Problem: at which biaxial strain in the (0001) plane does the mean nearest-neighbour distance of LaYAl2O6 (R32) reach 1.979 Å, within 0.002 Å? Calculations with PBE in Quantum ESPRESSO 7.5 answer this. Runs can be carried out at -2, -1, 0, +1 and +2 % and at no other setting.

The first run, at 0 %, gives 2.003 Å. With the value too high, the next setting is chosen on the side indicated by physics: stretching a crystal usually moves its atoms apart. This gives −1 %, with the result 1.991 Å. A line through the last two points meets the target at about −2.0 %. The run at −2 %, the nearest setting, yields 1.980 Å. The result lies within the tolerance, and the search stops here, after three runs.